# Choosing the biaxial strain in its plane to tune the band gap of BiSbTe2Se (single layer)

Question: which biaxial strain in its plane gives BiSbTe2Se (single layer) a band gap of 0.710 eV, to within 0.020 eV? Runs with VASP at the PBE level settle it. No setting other than -3, -1.5, 0, +1.5 and +3 % can be run.

A first calculation at −3 % yields 0.871 eV. With the first run at an extreme setting and its value too high, the search can only continue to one side. −1.5 % gives 0.817 eV.

A straight line through the last two runs reaches the target near +1.5 %. The nearest available setting, +1.5 %, gives 0.582 eV. A linear estimate from the last two runs puts the target at about −0.1 %, so we run the closest setting, 0 %, and get 0.717 eV. The target, 0.710 eV, is met within tolerance, and the search ends.